Target in-plane stress for AlIn3Sb2As2 (C2): search over biaxial strain in the (100) plane

The question for AlIn3Sb2As2 (C2) is which biaxial strain in the (100) plane gives an in-plane stress of -1.29 GPa within 0.10 GPa. Runs with PBEsol in GPAW settle it. The available runs cover -1.6, -0.8, +0.8 and +1.6 % and no other settings.

Starting from -0.8 %, the calculation returns -0.59 GPa. The value so far is too high. Since more stretching needs more tensile stress, the next run moves to -1.6 %. It gives -1.22 GPa. This is within the tolerance, so the search stops here.